This section describes a search for the strain along [100] under uniaxial stress that brings the volume per atom of TiV2WO8 (C2/m) to 10.711 Å³, within a tolerance of 0.006 Å³. All runs used PBE in VASP 6.6.1. The setting can take only the values 0, +1.5, +3 and +4.5 %, and no other values were available for the calculations.

The search begins at +4.5 %, with a result of 10.823 Å³. Our value is too high. We know that stretching a crystal usually gives it more volume, so the next setting to try is +1.5 %, and it yields 10.748 Å³. Fitting a straight line to the last two points gives an estimate of about 0.0 %. The next run is at the nearest available setting, 0 %, and gives 10.710 Å³. With this, the target of 10.711 Å³ is met within the tolerance, and the search is finished after three runs.